Our task is to find the share of Te replaced by Se at which CdTe (zinc blende) has a mean nearest-neighbour distance of 2.72 Å, within 0.01 Å. Calculations with PBE+D3(BJ), run in CP2K, will answer it. Only the settings 0, 25, 50, 75 and 100 % are open to calculation, and no values in between can be tried.

We begin at 100 % and obtain 2.66 Å. Starting at an end of the range gave a value that was too low. That leaves a single direction to search in, and the next choice is 50 %. It yields 2.72 Å. This is within the tolerance, and the search ends here after two runs.